## Search over strain along [0001] under uniaxial stress for a chosen volume per atom in Co4RuSi10 (R-3m)

The question is which strain along [0001] under uniaxial stress gives Co4RuSi10 (R-3m) a volume per atom of 13.412 Å³, within 0.010 Å³. It is answered by calculations with PBE, carried out in VASP 6.6.1. Calculations are available only at the following settings: -3, -1.5, 0, +1.5 and +3 %.

Starting at 0 %, the result is 13.270 Å³. It is known that stretching a crystal usually gives it more volume. With the current value too low, the next run therefore uses +1.5 % and returns 13.333 Å³. The last two runs, joined by a straight line, point to about +3.4 %. The nearest setting that can be used is +3 %, giving 13.412 Å³. The result agrees with the target of 13.412 Å³ within the tolerance, so the search stops here.